Calculations with PBEsol in the unnamed code serve to establish the pressure at which YB12 (Fm-3m) attains a shortest interatomic distance of 1.714 Å, within 0.001 Å. The available runs are restricted to the settings -2, -1, 0, 0.3, 0.7, 1.5, 3, 5, 7.5 and 10 GPa.

The search starts at 0 GPa, where the result is 1.712 Å.

As the current value is too low and pressure usually brings the atoms closer together, the search moves to -1 GPa. The result there is 1.715 Å. This meets the target: at -1 GPa, the result is 1.715 Å.